## Determination of the biaxial strain in its plane at which NbWS4 (single layer) attains a specified film height

The question considered is which biaxial strain in its plane brings the film height of NbWS4 (single layer) to 3.13 Å, with a tolerance of 0.01 Å. It is answered by CHGNet 0.3.0 calculations in the chgnet package. The search is restricted to the computed settings, namely 0, +1, +2 and +4 %.

At +4 %, the initial calculation yields 3.07 Å.

A value that is too low at the outermost setting leaves only one direction open. This was the outcome of the first run, and the search continued with +1 %, which gave 3.15 Å.

From the last two points, a linear estimate puts the target at roughly +1.8 %. The nearest setting is +2 %, where the result is 3.13 Å.

The search therefore ends, having required three runs in total.